A search over the biaxial strain in the (001) plane for a given minimum direct gap of Si2GeN4 (Imma)

For Si2GeN4 (Imma), the question was which biaxial strain in the (001) plane would bring the minimum direct gap to 1.914 eV, within 0.004 eV. Runs with PBE in CP2K were made to settle it. We took the crystal structures as previously relaxed with PBEsol. Runs could be carried out only at -1.6, -0.8, 0, +0.8 and +1.6 %, so the search was restricted to these settings.

The first run, at −1.6 %, gave 1.959 eV.

With the first run at the end of the available range and its result too high, every remaining candidate lay on one side. We took 0 % next and obtained 1.912 eV.

The value was within the tolerance of the target, which ended the search.

Had we wanted exactly 1.914 eV, interpolation between the runs suggested a setting of about −0.068 %.